Adjusting strain along [001] under uniaxial stress to reach a set mean nearest-neighbour distance for Al8As5P3 (Pm)

Objective: a mean nearest-neighbour distance of 2.401 Å ± 0.001 Å for Al8As5P3 (Pm), reached by adjusting the strain along [001] under uniaxial stress. Method: PBEsol, run in GPAW. The available settings are limited to -3.6, -2.4, -1.2 and 0 %, and no runs are possible in between.

The first run, at 0 %, gives 2.409 Å. Status: the value is too high. It is known that stretching a crystal usually moves its atoms apart. Setting -2.4 % lies on the side this indicates, and its result is 2.393 Å. The last two runs, joined by a straight line, point to roughly -1.2 %. Run at -1.2 %: 2.401 Å. This agrees with the target within tolerance, which ends the search.